# Which share of Br replaced by Cl gives K2PdBr4 (P4/mmm) the lattice parameter a we want?

Using PBEsol in VASP, I look for the share of Br replaced by Cl at which the lattice parameter a of K2PdBr4 (P4/mmm) equals 7.33 Å, within 0.02 Å. Keep in mind that the calculations cover just 0, 25, 75 and 100 %. Values in between were not computed.

The first calculation is at 100 %. It gives 6.98 Å.

My first run already used a setting at one end of the range, and its value came out too low. That leaves only settings on one side, so I try 25 % next. It gives 7.25 Å.

According to a linear estimate from the last two runs, about 3 % should hit the target. The nearest available choice is 0 %. It yields 7.34 Å.

With 7.34 Å at 0 %, I have reached 7.33 Å within the tolerance, after three runs.